### Which of the films that contain chlorine has the required minimum direct gap?

We are given 9 films that contain chlorine and wish to find one whose minimum direct gap lies within 0.090 eV of 4.650 eV. The minimum direct gap is computed for a single candidate at a time, with PBEsol in GPAW. Earlier calculations have provided the mean nearest-neighbour distance for every candidate. These are collected in the following table.

| candidate | crystal structure | film | mean nearest-neighbour distance (Å) |
|---|---|---|---|
| CsRbCl2(10-10) | P-3m1 | 8.0 Å | 3.1981 |
| Rb2K3Cl5(010) | C2/m | 5.3 Å | 3.1554 |
| RbK5Cl6(010) | C2/m | 20.0 Å | 3.0802 |
| Tl2BrCl(11-20) | R-3m | 4.5 Å | 2.9364 |
| Ba2BrCl3(001) | – | 9 Å, Br at the surface | 3.0448 |
| Rb2PdCl6(111) | Fm-3m | 22.7 Å | 2.5682 |
| Rb2TiCl6(111) | Fm-3m | 5.7 Å | 2.5635 |
| Na2CdCl4(010) | Pbam | 5.9 Å | 2.5981 |
| ZnCl2(100) | Pna2_1 | 12.8 Å | 2.2105 |

We are guided by earlier results for films that contain chlorine: within this group, a larger mean nearest-neighbour distance mostly goes with a larger minimum direct gap. Starting with ZnCl2(100), the calculation gives 3.188 eV. Since the value is too low, we choose Na2CdCl4(010), with a larger mean nearest-neighbour distance of 2.5981 Å, and obtain 4.087 eV. A straight line through the last two results puts the target at a mean nearest-neighbour distance of about 2.8408 Å. Of the candidates left, Tl2BrCl(11-20) (2.9364 Å) comes nearest, and it gives 3.603 eV. Contrary to the rule of thumb, Tl2BrCl(11-20) takes us further from the target. Clearly the mean nearest-neighbour distance does not settle the matter alone, and we continue. To bring the value up, we move to CsRbCl2(10-10), whose mean nearest-neighbour distance of 3.1981 Å is larger. Its result is 4.650 eV. With this result we have found the crystal sought, and the search ends.